Among 13 crystals of space group R3m, we look for a minimum direct gap of 3.7 eV within 0.1 eV, running AM05 calculations in SIESTA 5.4.2 for one candidate at a time. The crystal structures come from an earlier relaxation with r2SCAN. Each candidate comes with a known mean atomic mass, listed below.

```
candidate,mean atomic mass (u)
Ti2Pt2SiGe,97.8
ZrTiPb2O6,64.9
ZnAl3GaCdO8,32.6
Zn2Cd3Se2S3,72.2
AlGaB2N4,21.8
AlGa4P5,46.1
Al7Sb2As4P,54.5
ZnGaIn3CdO8,51.4
Sc3ZnGaCdO8,36.5
Cd5SeS4,76.9
Al4GaAsP4,37.6
Si3Ge11,63.1
CdPbTeS,119.8
```

Earlier results for crystals of space group R3m show that those with a higher mean atomic mass mostly have a smaller minimum direct gap, and this guides the choice.

Our first calculation, for Sc3ZnGaCdO8, yields a minimum direct gap of 2.7 eV. We are below the target and move to a lower mean atomic mass: AlGaB2N4, at 21.8 u, yields 3.7 eV. The result identifies this crystal as the one sought, which completes the search.